Selection among crystals that contain titanium by minimum direct gap

This section describes a search among 12 crystals that contain titanium for one whose minimum direct gap equals 1.125 eV, within 0.090 eV. Each candidate is calculated individually with optB88-vdW in CP2K.

The following table lists the candidates and their known mean atomic mass.

\begin{tabular}{lrr}
\hline
candidate & structure & mean atomic mass (u) \\
\hline
TiO2 & P6\_222 & 27 \\
TiSnS4 & P-3m1 & 49 \\
TiPdSn & half-Heusler & 91 \\
HfTi3O8 & C222 & 38 \\
Hf2TiSiO8 & I-4m2 & 47 \\
TiPdGe & half-Heusler & 76 \\
BaTiO3 & P4mm & 47 \\
Ba2TiPbO6 & Fm-3m & 63 \\
TiO2 & fluorite & 27 \\
TiGeO3 & P4mm & 34 \\
Ba2TiSnO6 & Amm2 & 54 \\
Sr2TiSnO6 & I4/m & 44 \\
\hline
\end{tabular}

Earlier results for crystals that contain titanium show that those with a higher mean atomic mass mostly have a smaller minimum direct gap. This relation is used to guide the choice of candidates. Starting with BaTiO3, the result obtained is 2.267 eV. Since the result exceeds the target, the next candidate should have a higher mean atomic mass. TiPdGe, at 76 u, is selected and yields 1.406 eV. Fitting a straight line to the last two points gives a mean atomic mass of roughly 85 u for the target. Among the candidates left, TiPdSn, with 91 u, is closest. Its result is 1.159 eV. This crystal is therefore the one sought, and the search ends after three runs.